### Screening crystals of two elements for a target volume per atom

PBE calculations in VASP 6.6.1, done one candidate at a time, are used to find which of 10 crystals of two elements has a volume per atom within 0.30 Å³ of 12.69 Å³. The following table lists the candidates together with their known mean atomic mass.

| candidate | structure | mean atomic mass (u) |
|---|---|---|
| Al5N | R3m | 25 |
| GaSi2 | P-6m2 | 42 |
| AsSe4 | Im-3m | 78 |
| Li2B | antifluorite | 8 |
| ZnS | P4/mmm | 49 |
| TaSi2 | C2 | 79 |
| Ti2Si | antifluorite | 41 |
| Si2C | P3m1 | 23 |
| RbIr3 | Im-3m | 166 |
| P2C3 | R32 | 20 |

Earlier results for crystals of two elements show that those with a higher mean atomic mass mostly have a larger volume per atom, and we use this to guide the choice. Starting with AsSe4, we obtain 24.63 Å³. The result is too high. Going to a lower mean atomic mass leads us to P2C3 (mean atomic mass 20 u), with a result of 9.70 Å³. A linear estimate from the last two results places the target near a mean atomic mass of 32 u. The nearest remaining candidate is Al5N (25 u), which yields 17.94 Å³. The result lies above the target, so we pick Si2C, whose mean atomic mass of 23 u is lower. Its result is 12.86 Å³. This matches the target of 12.69 Å³ within the tolerance, so this crystal is the one we were looking for, found after four runs.